Among 17 crystals of space group P6_3mc, which reaches a formation energy of -0.71 eV/atom to within 0.08 eV/atom? VASP 6.6.1 calculations with rev-vdW-DF2, one candidate at a time, will tell.

Earlier calculations give the following mean nearest-neighbour distances for the candidates.

| candidate | mean nearest-neighbour distance (Å) |
|---|---|
| SiC | 1.8919 |
| VTe2 | 2.6950 |
| LuAuSn | 2.8349 |
| In2CuS4 | 2.4220 |
| LaTeCl | 3.0125 |
| HfSiC2 | 1.9717 |
| NbSiC2 | 1.9618 |
| TiTe2 | 2.7672 |
| GePb4C3 | 2.3706 |
| GaSe | 2.4689 |
| SnTe2 | 3.0297 |
| WAsBr | 2.5823 |
| MoTeS | 2.5292 |
| GePb3C2 | 2.3947 |
| ReTeS | 2.5115 |
| WTeS | 2.5346 |
| ReSeS | 2.4478 |

The mean nearest-neighbour distance serves as a guide here, since earlier results for crystals of space group P6_3mc show that a larger mean nearest-neighbour distance mostly comes with a lower formation energy.

In2CuS4 comes first and gives -0.47 eV/atom. Too high, so next comes a crystal with a larger mean nearest-neighbour distance: WTeS, at 2.5346 Å. It gives -0.45 eV/atom. With WTeS the result moved the wrong way, which shows that the mean nearest-neighbour distance does not account for everything. Since that is too high, VTe2, with a larger mean nearest-neighbour distance of 2.6950 Å, is next. Result: -0.30 eV/atom. VTe2 breaks the rule of thumb: its result lies further from the target, so more than the mean nearest-neighbour distance plays a part. Since that is too high, TiTe2, with a larger mean nearest-neighbour distance of 2.7672 Å, is next. Result: -0.71 eV/atom. This crystal is the one sought, and the search ends here.